We seek the biaxial strain in the (0001) plane at which Ga3AsP2 (P3m1) attains a maximum zone-centre phonon frequency without LO shift of 374 cm⁻¹, within 1 cm⁻¹, using PBEsol calculations in VASP 6.6.1. Calculations are, however, available only at -2.25, -1.5, -0.75 and 0 %, so the answer must be drawn from these settings alone.

The first run, at -0.75 %, gives 368 cm⁻¹. As the value is below the target and the direction is not yet known, a second point is taken at -1.5 %, giving 371 cm⁻¹. On a linear estimate, the target should be met at approximately -2.25 %. The closest setting on offer is -2.25 %, and there the result is 374 cm⁻¹. With the target met to within the tolerance, nothing further is required.